## Finding a crystal with a chosen ionisation energy among films that contain indium

Calculations with PBE in Quantum ESPRESSO 7.5 are used to find which of 11 films that contain indium reaches an ionisation energy of 5.110 eV, within 0.050 eV. We go through the candidates one by one. Earlier calculations provide a useful starting point. The table lists the band gap of every candidate.

```
candidate	crystal structure	film	band gap (eV)
YSc3Ga2In3N9(010)	–	7 Å, Ga at the surface	0.394
Sc4AlInN6(010)	Pmmn	9.4 Å	1.175
ScZnInO4(11-20)	R3m	6.9 Å	1.787
Ga4InAs5(11-20)	R3m	6.2 Å	0.412
In2CS(11-20)	R3m	3.8 Å	1.030
Al2GaIn2Sb5(100)	Imm2	6.8 Å	0.283
ScInCu2O4(11-20)	P-3m1	6.6 Å	0.547
AlInO3(100)	C2/m	12.8 Å	2.404
AlIn2Cu3O6(010)	C2/m	4.8 Å	0.296
GaIn2N3(100)	Cmc2_1	10.4 Å	0.493
InTe(100)	I4/mcm	8.6 Å	0.668
```

In earlier results for films that contain indium, crystals with a larger band gap mostly show a higher ionisation energy. The choice of candidate follows this trend.

We start the search with ScInCu2O4(11-20) and obtain 4.594 eV.

The result falls short of the target. So we look for a larger band gap and take In2CS(11-20), with 1.030 eV. Its result is 5.197 eV.

The value is above the target. We therefore choose InTe(100), which has a smaller band gap of 0.668 eV, and obtain 5.091 eV.

We are now within the tolerance, so this is the crystal the search was meant to find.